We are looking for a crystal among 13 crystals that contain lead whose effective hole mass is 0.20 mₑ, give or take 0.04 mₑ. Each candidate is calculated separately with revTPSS in VASP 6.6.1. The crystal structures had been relaxed with PBEsol before these calculations.

For each candidate, the band gap is known from previous calculations:

| candidate | structure | band gap (eV) |
|---|---|---|
| HfPbO3 | cubic perovskite | 2.4 |
| PbTiO3 | cubic perovskite | 1.6 |
| MgPb2SeS2 | P3m1 | 1.0 |
| Ti2SnPbO6 | P4/mmm | 1.2 |
| Ca3PbO4 | C2/m | 2.5 |
| ZrHfPb2O6 | P4mm | 2.2 |
| SiPbC2 | P3m1 | 0.3 |
| HgPb3Te3Se | R3m | 0.7 |
| PbTiO3 | P4mm | 1.7 |
| Pb5Te2Se2S | R3m | 0.4 |
| Zn2Pb3Se2S3 | R3m | 0.8 |
| CuPb2BrO2 | R-3m | 1.7 |
| Nb2Sn2Pb4O13 | Imm2 | 1.5 |

The choice is guided by what earlier results show for crystals that contain lead: where the band gap is larger, the effective hole mass is mostly larger as well. First we calculate Ti2SnPbO6 and get 0.38 mₑ. Since the result is too high, the next candidate should have a smaller band gap. We take MgPb2SeS2 (1.0 eV) and get 0.69 mₑ. The result for MgPb2SeS2 breaks the rule of thumb, a reminder that the band gap is not the only factor. The search continues. We are above the target. The next crystal, HgPb3Te3Se, has a smaller band gap (0.7 eV) and gives 0.21 mₑ. This is the one we were looking for, found after three runs.